We sought, among 11 crystals of four elements, a crystal with a formation energy of -0.3460 eV/atom, within 0.0600 eV/atom. The formation energy was calculated for one candidate at a time with MACE-MPA-0 in MACE.

The following table lists, for each candidate, the mean nearest-neighbour distance established in earlier calculations.

```
candidate           mean nearest-neighbour distance (Å)
Sn5Te2SeS2 (I4mm)                                2.8693
Cs2LiGaI6 (P4/mmm)                               3.1010
Ba2LaAg3O7 (Pmmm)                                2.2463
Nb2VCN2 (Immm)                                   2.1327
CdHgTeSe (I-4m2)                                 2.7620
YTlSn2O6 (I-42m)                                 2.2018
MgBe5B4O12 (P2/m)                                1.5217
TiTaCN (P4/mmm)                                  2.1760
Al2GaInP4 (Pm)                                   2.4048
Hf4AlGaPt2 (Pmmm)                                2.9099
Ti3Ir3Si2Ge (P-6)                                2.5106
```

The choice of the next candidate draws on earlier results for crystals of four elements, in which a larger mean nearest-neighbour distance was mostly accompanied by a higher formation energy.

The first calculation, for Ti3Ir3Si2Ge, yields a formation energy of -0.8759 eV/atom.

The result is under the target, so we moved to Sn5Te2SeS2, a crystal with a larger mean nearest-neighbour distance (2.8693 Å). Its value is -0.3426 eV/atom.

Its value matches the target of -0.3460 eV/atom within the tolerance, so this is the crystal being looked for.